# A search of crystals that contain ruthenium for a given density of states near the Fermi level

The search covers 16 crystals that contain ruthenium for a density of states near the Fermi level of 1.232 states/eV per atom ± 0.050 states/eV per atom. Each candidate is calculated separately with LDA in SIESTA 5.4.2. Structural relaxation was done separately, with PBEsol, before these runs. The table gives the known mean atomic mass of every candidate.

| candidate | structure | mean atomic mass (u) |
|---|---|---|
| RuWO5 | Amm2 | 52.13 |
| Sr2RuSnO6 | P4/mmm | 49.10 |
| CoRu3Mo3 | R3m | 92.86 |
| Sc3RuC4 | Immm | 35.50 |
| Ru4SiGe | P-6m2 | 84.17 |
| Pt3Ru7 | Amm2 | 129.27 |
| CoNiRu2 | R-3m | 79.94 |
| RhRu | C2 | 101.99 |
| Sr2ZrRuO6 | I4/m | 46.35 |
| MnNi2Pt3Ru2 | Cmmm | 119.96 |
| TiRu6Mo | P-6m2 | 93.78 |
| CoNiPtRu3 | P4mm | 102.65 |
| NiRuSi4 | R-3m | 45.35 |
| CaRuO3 | cubic perovskite | 37.83 |
| CoRu | Pm | 80.00 |
| RhRu3 | P-6m2 | 101.53 |

Among crystals that contain ruthenium, a higher mean atomic mass has mostly gone with a higher density of states near the Fermi level in earlier results. The search uses this to choose candidates. First run: Sc3RuC4, giving 0.359 states/eV per atom. The value is too low. CoRu3Mo3, whose mean atomic mass is higher at 92.86 u, gives 1.184 states/eV per atom. That meets the target within the tolerance. This crystal is the one sought, and the search ends here.